### Which biaxial strain in the (0001) plane gives the wanted mean nearest-neighbour distance for Ti2AlC (P6_3/mmc)

The mean nearest-neighbour distance of Ti2AlC (P6_3/mmc) should come to 2.3110 Å, within 0.0010 Å. The question is which biaxial strain in the (0001) plane achieves this. Runs with PBE in Quantum ESPRESSO are used to find out. Settings are fixed in advance. They are -1.5, -0.75, 0, +0.75 and +1.5 %, and runs are possible at these only.

The search starts at 0 %. The result is 2.3045 Å.

So far the result is too low. Since stretching a crystal usually moves its atoms apart, the search moves to +0.75 %. That run gives 2.3114 Å.

The result meets the target of 2.3110 Å within the tolerance. The search stops after two runs.